# Finding the share of Ga replaced by Al that gives Ga5InN6 (Pm) the wanted band gap

For Ga5InN6 (Pm), we look for the share of Ga replaced by Al at which the band gap comes to 2.995 eV, allowing 0.070 eV either way. We use HSE06@PBE in GPAW 26.7.0 for each calculation. The crystal structures themselves come from an earlier relaxation with PBE, a separate method. For this question, the runs are limited to 0, 40, 60, 80 and 100 %. Other settings cannot be computed here.

At 0 %, the first calculation gives 2.006 eV.
Here is what we know so far: the first run used the end of the range, and its value is too low. The remaining settings all lie on one side of it. Trying 40 % next, we get 2.657 eV.
If we draw a straight line through the last two results, it hits the target at about 61 %. We run the nearest available setting, 60 %, and get 2.986 eV.
This falls within the tolerance, so the search is finished.

To sum up, this table shows each run we made, in the same order as in the text.

| share replaced (%) | band gap (eV) |
|---|---|
| 0 | 2.006 |
| 40 | 2.657 |
| 60 | 2.986 |